## Screening crystals of space group P-4m2 for a given density

Which of 10 crystals of space group P-4m2 has a density of 6.9 g/cm³, within 0.1 g/cm³? The density is calculated for one candidate at a time with PBE in VASP. The mean atomic mass of each candidate is already known and listed below.

```
candidate,mean atomic mass (u)
GaAlP2,39.66
GaAlAs2,61.64
In2SbSe3,98.05
MgSc2Br,48.53
In2SbN,91.35
BaTa3O2,118.70
Sc3SbP2,53.10
BC7,11.86
AlIn3Sb4,107.31
GaAlN2,31.18
```

Within crystals of space group P-4m2, earlier results link a higher mean atomic mass to a higher density in most cases. This points the search to the next candidate.

First comes MgSc2Br, whose density is 3.0 g/cm³. Too low. The next candidate should have a higher mean atomic mass, so we take AlIn3Sb4 (107.31 u). Its result is 5.1 g/cm³. The result is below the target. We turn to BaTa3O2, whose mean atomic mass is higher at 118.70 u, and obtain 10.6 g/cm³. No crystal meeting the condition was found in three runs. Taken together with the guiding rule, the results narrow the wanted mean atomic mass to the interval between 107.31 u and 118.70 u. The untried candidates all lie outside it, so the search ends. The closest value obtained was 5.1 g/cm³, for AlIn3Sb4.